The search covers 11 crystals that contain arsenic, with the aim of finding an elastic constant C44 of 46.38 GPa (tolerance 2.00 GPa). Candidates were calculated one after another with PET-OMAD-S in UPET 0.3.1.

Earlier calculations give the following values of the volume per atom for the candidates.

```
candidate	structure	volume per atom (Å³)
K2Ca2SbAs	P4mm	35.1
NiAsS	P2_13	14.8
AlB2AsP2	P3m1	15.0
AlB2As3	I-4m2	16.4
GaIn4As5	R3m	27.2
Ga7Sb4As3	R3m	26.0
Al7SbAs6	R3m	23.7
Ga2In4As3P3	P3m1	25.0
MoSiAs	P4/nmm	15.1
In7Sb5As2	R3m	32.7
In8Sb4As3P	P3m1	31.0
```

Earlier results for crystals that contain arsenic show that those with a larger volume per atom mostly have a lower elastic constant C44. This trend guided the choice of candidates.

Starting with AlB2As3, the elastic constant C44 comes out as 75.72 GPa. Since the value exceeds the target, Ga2In4As3P3 was taken next because of its larger volume per atom of 25.0 Å³. The result is 25.61 GPa. Linear estimate: a volume per atom of about 21.4 Å³. Nearest remaining candidate: Al7SbAs6, with 23.7 Å³. Result: 30.92 GPa. The search ended without a match. From the results obtained and the selection rule, the target crystal is expected to have a volume per atom between 16.4 Å³ and 23.7 Å³, but none of the untried candidates falls in this interval. The closest value was obtained for Al7SbAs6, at 30.92 GPa.